Which of 8 crystals that contain aluminium has a density of 4.757 g/cm³, within 0.080 g/cm³, is determined with vdW-DF in SIESTA, the density being calculated for one candidate at a time.

Values of the mean atomic mass are known for all candidates and are summarised below.

| candidate | structure | mean atomic mass (u) |
|---|---|---|
| VAlO3 | cubic perovskite | 25.18 |
| AlCu | R-3m | 45.26 |
| AlBN2 | P3m1 | 16.45 |
| CaLiAlF6 | P-31m | 20.89 |
| AlBN2 | Cmm2 | 16.45 |
| Al2O3 | R3m | 20.39 |
| YSc3AlN5 | Cm | 32.08 |
| CaLiAlF6 | P-31c | 20.89 |

The choice is guided by earlier results for crystals that contain aluminium, in which those with a higher mean atomic mass mostly have a higher density.

1. For AlBN2 (Cmm2), taken first, the density is found to be 2.208 g/cm³.
2. Too low a value is obtained, so the search moves to a higher mean atomic mass. For AlCu, with 45.26 u, the result is 5.156 g/cm³.
3. As the value is too high, YSc3AlN5 is calculated next, its mean atomic mass being lower at 32.08 u. The result is 4.440 g/cm³.

The search was stopped after three runs. A mean atomic mass between 32.08 u and 45.26 u is indicated for the wanted crystal, but none of the remaining candidates lies in that interval. The nearest value, 4.440 g/cm³, was found for YSc3AlN5.